Among 9 crystals of space group P-43m that contain sulfur, one is sought whose Young's modulus is 56.2 GPa, within 2.0 GPa. Each candidate is calculated in turn, using PET-OMAD-S in UPET. Earlier calculations give the mean nearest-neighbour distance for every candidate. They are listed below.

```
candidate	mean nearest-neighbour distance (Å)
NbCu3S4	2.32
ZnCd3S4	2.41
Hg4TeS3	2.59
Zn3CuS4	2.27
Be4Te3S	2.27
Zn3CdS4	2.35
Zn4S3O	2.14
CdHg3S4	2.53
Zn4SO3	2.03
```

Among crystals of space group P-43m that contain sulfur, the mean nearest-neighbour distance and the Young's modulus mostly move in opposite directions. So a larger mean nearest-neighbour distance points to a lower Young's modulus. This guides the next choice. The first calculation is for Zn3CdS4. Its Young's modulus is 75.6 GPa. Since this is too high, CdHg3S4 is chosen next. Its mean nearest-neighbour distance, 2.53 Å, is larger. It gives 41.0 GPa. By a linear estimate, the target needs a mean nearest-neighbour distance of about 2.45 Å. Among the remaining crystals, ZnCd3S4 is closest (2.41 Å). It gives 57.2 GPa. So this crystal meets the target of 56.2 GPa. The search stops.